The task is to find, among 15 crystals of three elements, one with a density of 5.610 g/cm³, within 0.200 g/cm³. Candidates are calculated one by one with PBE in CP2K 2026.2.

The table lists the mean atomic mass of each candidate, which is already known:

| candidate | mean atomic mass (u) |
|---|---|
| ZnAgSi (P-6m2) | 67 |
| HfSiC2 (R3m) | 58 |
| TiVP2 (Imm2) | 40 |
| MgSb2O6 (P4_2/mnm) | 40 |
| Ti2CN (P3m1) | 30 |
| Co2RuMo (P4/mmm) | 79 |
| Hf2AlNi2 (P4/mbm) | 100 |
| TiVO3 (R3c) | 29 |
| GaAl3N4 (P-43m) | 26 |
| Sn2TeS (Pm) | 99 |
| ZnHgO2 (Cmmm) | 74 |
| Ti4AlN5 (C2/m) | 29 |
| Si3Ge4Sn (P-43m) | 62 |
| HfNbSi2 (R-3m) | 82 |
| Ag5AuSn2 (Pmm2) | 122 |

Earlier work on crystals of three elements links mean atomic mass to density. A higher mean atomic mass mostly comes with a higher density. The choice of candidates follows this.

ZnHgO2 is calculated first and gives 7.721 g/cm³. Too high. Next comes MgSb2O6, whose mean atomic mass is lower at 40 u. Its result is 5.520 g/cm³. This crystal meets the target. No further candidates are needed.